The question is which of 11 crystals of four elements has an effective electron mass of 0.63 mₑ, within 0.05 mₑ. The effective electron mass is calculated with PBEsol in GPAW 26.7.0, one candidate at a time. For each candidate the minimum direct gap is already known from earlier calculations, and these values are collected in the following table.

| candidate | structure | minimum direct gap (eV) |
|---|---|---|
| K4MgAsP | R3m | 0.60 |
| HfSiSn2O8 | Cmm2 | 2.01 |
| ZnCu2GeS4 | I-42m | 0.39 |
| LiBePS4 | I-4 | 2.84 |
| Cs4PdPtC4 | P-3m1 | 1.48 |
| RbNaBeF4 | P6_3 | 6.34 |
| Ba3Hf2SnO9 | P4/mmm | 2.97 |
| CdPbSb4O12 | P-31m | 2.27 |
| K2MgCl2F2 | I4/mmm | 5.28 |
| YV2BiO8 | I-4 | 2.39 |
| GaCuSeS | I2_12_12_1 | 0.41 |

The choice is guided by earlier results for crystals of four elements, in which the minimum direct gap and the effective electron mass mostly rise together.

1. Starting with CdPbSb4O12, the calculation gives 0.32 mₑ.
2. As the result is too low, the search moves to a larger minimum direct gap and takes Ba3Hf2SnO9 (2.97 eV), which comes out at 0.44 mₑ.
3. The value is too low, which points to a larger minimum direct gap. The next choice, K2MgCl2F2 at 5.28 eV, yields 0.50 mₑ.
4. That is too low, so a crystal with a larger minimum direct gap is chosen next: RbNaBeF4, whose minimum direct gap is 6.34 eV. It gives 0.60 mₑ.

The result lies within the allowed deviation from the target, and this crystal ends the search.